# Selecting a crystal by density from crystals of space group R-3m

Among 9 crystals of space group R-3m, we look for one whose density equals 7.942 g/cm³, within 0.200 g/cm³, calculating one candidate after another with LDA in GPAW 26.7.0.

Below, each candidate appears with its known mean atomic mass.

| candidate | mean atomic mass (u) |
|---|---|
| Li4BrN | 20.28 |
| LuTlS2 | 110.87 |
| LiGaO2 | 27.17 |
| LaAgO2 | 69.69 |
| NaInS2 | 50.48 |
| Li5Sn2 | 38.87 |
| ScAlN2 | 24.99 |
| ZnHgS2 | 82.52 |
| MgCN2 | 16.08 |

Among crystals of space group R-3m, a higher mean atomic mass mostly goes with a higher density, according to earlier results. The search uses this to choose among the candidates.

A calculation on NaInS2 opens the search and returns 4.212 g/cm³. Too low, so we turn to LuTlS2, whose mean atomic mass of 110.87 u is higher. It gives 7.981 g/cm³. The search therefore ends with this crystal as the one sought.